The task is to find which of 13 crystals that contain platinum has a minimum optical phonon frequency of 128.0 cm⁻¹, within 4.0 cm⁻¹. The minimum optical phonon frequency is computed with PET-OMat-S in UPET, one candidate at a time. Earlier calculations give the following values of bulk modulus for the candidates:

\begin{tabular}{lrr}
\hline
candidate & structure & bulk modulus (GPa) \\
\hline
AlPtW6 & Pm-3 & 254 \\
Ti2TaNi6Pt3 & Pmm2 & 211 \\
CoNi4Pd2Pt & P4mm & 184 \\
BaPtBi & P2\_13 & 47 \\
Co2Pt2SiGe & P3m1 & 157 \\
Fe2Ni8PdPt & P2/m & 171 \\
AuPt3 & Cu3Au type & 204 \\
AlCuPt2 & I4/mmm & 193 \\
MnCoNi5Pt & Pmmm & 180 \\
CoNi2PtB4 & Pm & 268 \\
CoNiCuPt & Pmmm & 172 \\
Ag3Pt & Pnnm & 119 \\
Co2PtRh & Cmmm & 83 \\
\hline
\end{tabular}

For crystals that contain platinum, previous results indicate that the minimum optical phonon frequency mostly rises with the bulk modulus: a higher bulk modulus tends to mean a higher minimum optical phonon frequency. The choice of candidate follows this trend.

The calculation for Ag3Pt, our first candidate, returns 45.9 cm⁻¹. The result falls short, so we pick CoNi2PtB4, with a higher bulk modulus of 268 GPa. Its result is 128.8 cm⁻¹. That meets the requirement, and this crystal is the one the search was after. The search took two runs.